A mean nearest-neighbour distance of 1.98 Å is wanted, within 0.03 Å. The candidates are 11 crystals that contain tin. Each is calculated in turn, with SevenNet-0+D3(BJ) in SevenNet. Known values of mean atomic mass are given for all candidates in the following table.

\begin{tabular}{lr}
\hline
candidate & mean atomic mass (u) \\
\hline
Zr2PtSnS8 (C2/m) & 62.7 \\
HfTiSiSnO8 (I-4m2) & 41.8 \\
Zn2Cd3Sn3O8 (C2) & 59.5 \\
Zn2SiSnO6 (R3) & 37.4 \\
BaSrZrSnO6 (P4\_2/mmc) & 53.1 \\
SnSiO4 (C2) & 35.1 \\
Sn3Se4S2 (Cm) & 81.8 \\
TiSnO4 (Cmmm) & 38.4 \\
MgZnSn2O6 (Pm) & 42.3 \\
HfSnO4 (Cmmm) & 60.2 \\
ZnCdSn2O4 (P4mm) & 59.9 \\
\hline
\end{tabular}

Earlier results are available for crystals that contain tin. They show that those with a higher mean atomic mass mostly have a larger mean nearest-neighbour distance, and the candidates are chosen accordingly.

The search begins with SnSiO4. It gives 1.70 Å. The result is too low. A higher mean atomic mass is therefore sought. BaSrZrSnO6 is chosen (53.1 u), and it gives 2.24 Å. A linear estimate points to a mean atomic mass of about 44.4 u. Among the remaining crystals, MgZnSn2O6 is closest (42.3 u). For it, 2.04 Å is found. The last two results are joined by a straight line. It meets the target near a mean atomic mass of 39.1 u. So TiSnO4 is taken, at 38.4 u, and gives 1.99 Å. With this crystal, the search is complete after four runs.